### What biaxial strain in the (0001) plane gives Hf2Se3S (P3m1) the wanted in-plane stress

Target for Hf2Se3S (P3m1): an in-plane stress of -2.8 GPa, within 0.3 GPa. I vary the biaxial strain in the (0001) plane and calculate each setting with PBE+D3(BJ) in GPAW 26.7.0. Runs are possible at -2, -1, +1 and +2 % only, so I have to work with those points.

At +1 % the first run gives 1.4 GPa.

The last result is too high, and more stretching needs more tensile stress. I therefore chose -1 % as the next setting. Result: -1.5 GPa.

The linear estimate from the last two runs is about -1.9 %. Nearest setting available: -2 %. Result: -2.9 GPa.

The result matches the target of -2.8 GPa closely enough, so I end the search.